### The electron affinity of films with (110) faces and the search for a target value

Using rSCAN in VASP 6.6.1, we calculate the electron affinity of 13 films with (110) faces one by one until a value of 1.010 eV, within 0.100 eV, is found. These calculations start from structures relaxed with r2SCAN, not with the method used for the properties themselves.

We begin from the band gap of the candidates, taken from earlier calculations and given in the table that follows.

| candidate | crystal structure | film | band gap (eV) |
|---|---|---|---|
| ZnCu2GeSe2S2(110) | Pmn2_1 | 10.0 Å | 1.262 |
| SrCaPCl(110) | P4/mmm | 6.1 Å | 1.510 |
| InSb(110) | zinc blende | 13.8 Å | 0.754 |
| Rb2NaCoF6(110) | Fm-3m | 6.1 Å | 0.974 |
| CdO(110) | zinc blende | 9.0 Å | 0.742 |
| ZrSnS4(110) | Imma | 10.3 Å | 1.356 |
| MgSe(110) | zinc blende | 8.4 Å | 3.345 |
| LaSO(110) | Cmce | 13.4 Å | 2.066 |
| KCl(110) | rock salt | 8.8 Å | 5.083 |
| Mg2Ge(110) | antifluorite | 13.5 Å | 0.622 |
| GaSb(110) | zinc blende | 13.0 Å | 0.622 |
| Si(110) | Ia-3 | 9.3 Å, H-capped | 0.762 |
| MgSnAs2(110) | I-42d | 10.8 Å | 1.052 |

To guide the choice, we rely on earlier results for films with (110) faces: in these, a larger band gap is mostly found together with a smaller electron affinity. The first candidate is Si(110). Its electron affinity is 3.962 eV. Since the value is too high, we choose MgSe(110), which has a larger band gap of 3.345 eV. The calculation yields 3.222 eV. Too high. Following the rule of thumb, we move to a larger band gap and calculate KCl(110) (5.083 eV), which gives 1.064 eV. The result agrees with the target within the tolerance, so the search ends with this crystal.